Target: a band gap of 1.84 eV, within 0.20 eV. Candidates: 11 crystals that contain lanthanum. Method: vdW-DF-C09 in SIESTA, one candidate per run. For each candidate, the mean nearest-neighbour distance is known from earlier calculations. The values are as follows.

| candidate | structure | mean nearest-neighbour distance (Å) |
|---|---|---|
| La2MoO6 | P-31m | 2.0484 |
| LaCo2Ge2 | I4/mmm | 2.5112 |
| LaCo2P2 | I4/mmm | 2.3903 |
| LaTaO4 | P2/c | 2.0088 |
| La2O3 | P-3m1 | 2.4257 |
| LiLa | CsCl type | 3.2996 |
| LaTi2SbO6 | Cm | 2.0409 |
| NaLaTi2O6 | P4/mmm | 2.0816 |
| LaAu | CsCl type | 3.1894 |
| La2ScAlO6 | R-3 | 2.0331 |
| LaTa2AlO8 | Cm | 1.9297 |

The choice follows a trend from earlier results for crystals that contain lanthanum: where the mean nearest-neighbour distance is larger, the band gap is mostly smaller.

We start with LaAu. It gives 0.00 eV. Since this is too low, a crystal with a smaller mean nearest-neighbour distance is taken next: LaCo2Ge2, with a mean nearest-neighbour distance of 2.5112 Å, which gives 0.00 eV. Below the target, the search moves to a smaller mean nearest-neighbour distance and takes LaTaO4 (2.0088 Å). This gives 3.82 eV. Linear estimate: a mean nearest-neighbour distance of about 2.2692 Å. Nearest remaining candidate: LaCo2P2, at 2.3903 Å. Result: 0.00 eV. By a straight line through the last two points, the target lies near a mean nearest-neighbour distance of 2.2065 Å. We take NaLaTi2O6, with 2.0816 Å, and obtain 1.96 eV. The tolerance is met. The search is complete after five runs.